A crystal with a chosen bulk modulus among crystals of space group R3m

The task is to find which of 8 crystals of space group R3m has a bulk modulus of 42.0 GPa, within 1.0 GPa. The bulk modulus is calculated for one candidate at a time, with PET-MAD-S 1.6 in UPET. For each candidate, the mean nearest-neighbour distance is known from previous calculations. The table collects these values.

| candidate | mean nearest-neighbour distance (Å) |
|---|---|
| ZnPbS2 | 2.4992 |
| Ge3SnPb4 | 2.7477 |
| GaIn4As2P3 | 2.5296 |
| In2CS | 2.2767 |
| Cd3Hg2SeS4 | 2.5661 |
| CdHgTeSe | 2.7244 |
| HfTi3P3C | 2.4080 |
| Si3Ge5Pb2 | 2.4859 |

Among crystals of space group R3m, a larger mean nearest-neighbour distance mostly goes with a lower bulk modulus. Earlier results show this. The choice of candidate follows from it. HfTi3P3C is calculated first. Its bulk modulus is 162.0 GPa. The result is above the target. So a crystal with a larger mean nearest-neighbour distance comes next: Ge3SnPb4, at 2.7477 Å. It yields 42.4 GPa. This crystal is the one sought. The search ends.